The question here was which of the 12 crystals of space group I4/mmm reaches a maximum atomic spin moment of 3.6 μB to within 0.2 μB. I used PBE+U in VASP and calculated the candidates one after the other. Earlier calculations give the volume per atom for every candidate. I list them below.

| candidate | volume per atom (Å³) |
|---|---|
| Ca4Mn3O10 | 11.31 |
| CsRb2Fe2F7 | 17.50 |
| GdAl4Ga4Cu4 | 15.71 |
| Ca4Cr3O10 | 11.57 |
| Li2V2CdO7 | 10.50 |
| Ba4Ti2MnO10 | 14.05 |
| SrGdMn2O5 | 13.54 |
| Cs3Mn2F7 | 19.15 |
| Ba4Cr3O10 | 13.78 |
| Ca5Cr2BiO10 | 13.19 |
| Ba2CrMoO6 | 13.35 |
| Ba3Fe2O5F2 | 15.32 |

Among crystals of space group I4/mmm, a larger volume per atom mostly goes with a larger maximum atomic spin moment, according to earlier results. This helped me decide which candidate to try. I started with Li2V2CdO7, which gave 0.0 μB. To bring the result up, I went to Ba3Fe2O5F2, which has a larger volume per atom (15.32 Å³). Its result was 4.2 μB. The straight line through the two most recent results meets the target at a volume per atom of about 14.63 Å³. The nearest candidate still left was Ba4Ti2MnO10 (14.05 Å³), which gave 3.5 μB. This crystal is the one I was looking for, so the search ended there.